Among 10 crystals that contain yttrium, one with a maximum zone-centre phonon frequency without LO shift of 247 cm⁻¹, within 20 cm⁻¹, was searched for by calculating candidates one by one with PBEsol in the unnamed plane-wave code. The table below lists the known mean atomic mass of each candidate.

```
candidate,structure,mean atomic mass (u)
Na3Y3Se5S,Cm,63.55
LuYO3,R3c,62.37
YB2,P6/mmm,36.84
Y2ScAlN4,R3m,38.22
YSc3N,Pm-3m,47.56
YNbO4,I4_1/a,40.97
YScInN3,P3m1,48.45
YCdGe,P6_3/mmc,91.32
YNbCd2O6,Fm-3m,50.26
YScO3,R-3c,36.37
```

For crystals that contain yttrium, earlier results indicate that the maximum zone-centre phonon frequency without LO shift is mostly lower where the mean atomic mass is higher. This served as a guide in the search.

For LuYO3, the first candidate, the calculated maximum zone-centre phonon frequency without LO shift is 597 cm⁻¹. With the value above the target, we turned to YCdGe, whose mean atomic mass is higher at 91.32 u, giving 210 cm⁻¹. The result falls short of the target. Moving to a lower mean atomic mass, we calculated Na3Y3Se5S (63.55 u) and obtained 241 cm⁻¹. No other candidates were needed, because this crystal meets the target of 247 cm⁻¹ within the tolerance.